Among 10 crystals of space group P-3m1, I searched for the one whose bulk modulus is 289.3 GPa, with a tolerance of 10.0 GPa. I calculated the bulk modulus for each candidate in turn using PET-OMAD-S in UPET.

I started from earlier calculations of the formation energy, which I collected for all candidates in this table:

| candidate | formation energy (eV/atom) |
|---|---|
| TiTaN2 | −1.429 |
| MgHg2N2 | 0.472 |
| CaCd2Sb2 | −0.462 |
| Al2Ru3Si | −0.719 |
| CsAu3Se2 | −0.387 |
| Ti2MoN3 | −1.405 |
| BaCd2Sb2 | −0.534 |
| NbGaC2 | 0.314 |
| SrCd2Sb2 | −0.507 |
| V4AsPC2 | −0.716 |

Since earlier results for crystals of space group P-3m1 show that a higher formation energy mostly means a lower bulk modulus, I used the formation energy to decide where to look next.

The first candidate I calculated was SrCd2Sb2, and its bulk modulus came out as 41.0 GPa. This was too low, so I chose a crystal with a lower formation energy next: TiTaN2, whose formation energy is −1.429 eV/atom. It gave 285.2 GPa. This crystal is the one I was looking for, so the search ended there.